Na2SO4 (Fddd): band gap against thickness of a film with (001) faces

Question: at which thickness of a film with (001) faces does the band gap of Na2SO4 (Fddd) reach 4.746 eV, within 0.007 eV? We answer this with PBE calculations in GPAW. Runs are only possible at 6.2, 9.4, 12.5 and 15.6 Å.

Run 1 is at 9.4 Å and gives 4.676 eV.
The result lies below the target. A second run at 6.2 Å should show the direction. It gives 4.602 eV.
That step moved away from the target. Going the other way, we try 12.5 Å. This gives 4.724 eV.
We moved in the right direction but fell short. So we go on to 15.6 Å. The result is 4.746 eV.
That is within the tolerance of the target. The search ends here.

The runs above are summed up in the next table. Rows follow the order of the runs.

| thickness (Å) | band gap (eV) |
|---|---|
| 9.4 | 4.676 |
| 6.2 | 4.602 |
| 12.5 | 4.724 |
| 15.6 | 4.746 |